The question is at which strain along [0001] under uniaxial stress the volume per atom of GeSn2C (P3m1) reaches 22.62 Å³, within 0.02 Å³. It is answered by AM05 calculations in SIESTA. No settings other than -1, 0, +1 and +2 % are accessible for the runs.

The first run is made at 0 %, and 22.38 Å³ is obtained.

It is known that stretching a crystal usually gives it more volume. With the current value too low, the search was therefore moved to +2 %, which gave 22.61 Å³.

This result is accepted, as it falls within the tolerance of the target. The search required two runs.